Which of 10 films that contain arsenic had an ionisation energy of 5.42 eV, within 0.03 eV? We calculated one candidate after another with PBEsol in GPAW. From earlier calculations, the candidates had the following values of band gap:

| candidate | crystal structure | film | band gap (eV) |
|---|---|---|---|
| In6SbAs5(010) | Cm | 19.6 Å | 0.3 |
| KSr2AsI2(11-20) | P-6m2 | 4.5 Å | 1.2 |
| Ca2Si2As3Br3(010) | Cm | 6.2 Å | 1.4 |
| In2SbAs(11-20) | P3m1 | 8.9 Å | 1.0 |
| AlIn3As2P2(010) | Cm | 6.2 Å | 0.4 |
| MgGeAs2(010) | Pna2_1 | 4.2 Å | 1.3 |
| AlInAsP(11-20) | P3m1 | 8.1 Å | 1.4 |
| VZn2BAs4(100) | I-4 | 5.3 Å | 0.3 |
| MgAs2O6(100) | P4_2/mnm | 4.5 Å | 2.6 |
| AlGa2As2P(100) | I-4m2 | 5.9 Å | 0.2 |

For films that contain arsenic, a larger band gap had mostly come with a higher ionisation energy in earlier results, so the search followed that trend.

First, KSr2AsI2(11-20) was calculated and gave 3.54 eV.

To bring the value up, we picked MgAs2O6(100), with a larger band gap of 2.6 eV, and obtained 8.40 eV.

The value exceeded the target, so we moved to a smaller band gap and took MgGeAs2(010) (1.3 eV), which gave 5.42 eV.

This crystal was the one sought, which ended the search.